## Which value of the strain along [11-20] under uniaxial stress gives AlBN2 (P3m1) the required volume per atom

The task: find the strain along [11-20] under uniaxial stress at which AlBN2 (P3m1) has a volume per atom of 8.012 Å³, give or take 0.006 Å³. Each trial is a PBEsol+D3(BJ) calculation run in Quantum ESPRESSO. Keep in mind that results can be obtained for -3, -2, -1 and 0 % only, so those are the settings we can check.

Our first try is at -3 %, and it comes out at 7.972 Å³. The current value is too low, and stretching a crystal usually gives it more volume. Both together point to -1 % as the next setting. Running it gives 8.057 Å³. A straight line through the last two runs reaches the target at about -2.1 %. The nearest available setting is -2 %, and it gives 8.015 Å³. That is within the tolerance of the target, so no further runs are needed.